Among 13 crystals that contain cobalt, we look for one with a Debye temperature of 428.2 K, within 9.0 K. The Debye temperature is calculated with PET-OMat-S using UPET 0.3.1, for one candidate after another. For each candidate, the volume per atom is known from earlier calculations:

| candidate | structure | volume per atom (Å³) |
|---|---|---|
| Fe6CoGe | P4/mmm | 11.68 |
| CoPt3Si2Ge2 | Pm | 15.14 |
| AlCoNiPt | Pmmm | 12.65 |
| MnFe2Co | R-3m | 10.50 |
| TiMnCo2 | Heusler | 12.50 |
| Ti2NbAl3Co2 | Pmm2 | 14.63 |
| Al2CoRu | P4/mmm | 12.66 |
| CdCoO2 | P4/mmm | 12.03 |
| CoPdPtRu | Pmmm | 14.02 |
| FeCoNi9Pt | P3m1 | 11.34 |
| CoNi2Sn6 | I4/mmm | 20.33 |
| InCo2Cu | P3m1 | 14.24 |
| NbCo2Ru | P4/mmm | 13.05 |

For crystals that contain cobalt, a larger volume per atom has mostly gone together with a lower Debye temperature in earlier results. We use this to decide which candidate to try. The first candidate is MnFe2Co, with a Debye temperature of 482.1 K. Too high. CdCoO2, with a larger volume per atom of 12.03 Å³, comes next. It yields 390.2 K. A linear estimate from the two most recent results suggests a volume per atom of roughly 11.40 Å³. The closest candidate left is FeCoNi9Pt, at 11.34 Å³, which yields 440.3 K. Joining the last two results with a straight line points to a volume per atom near 11.51 Å³. The closest remaining candidate is Fe6CoGe, at 11.68 Å³, which yields 414.6 K. After four runs, it is worth taking stock. The rule behind the search, together with the values computed so far, places the wanted volume per atom between 11.34 Å³ and 11.68 Å³. None of the candidates left to try has a value in that interval, so the search stops at this point. Of the crystals computed, FeCoNi9Pt came closest, at 440.3 K.